Finding the share of Fe replaced by Ni that gives Fe2B (I4/mcm) the wanted net spin moment per atom

The aim here is to find the share of Fe replaced by Ni at which Fe2B (I4/mcm) has a net spin moment per atom of 0.3 μB, within 0.1 μB. The calculations use PBEsol in VASP 6.6.1. Keep in mind that results exist only at 0, 25, 50 and 75 %.

A first calculation at 0 % comes out at 1.1 μB.

An extreme setting was tried first. The value there is too high. Only one direction is left open. Setting 50 % is run next. It yields 0.7 μB.

That moved toward the target but fell short, so we continue to 75 % and get 0.3 μB.

This lands within the tolerance around the target of 0.3 μB, so no further runs are needed.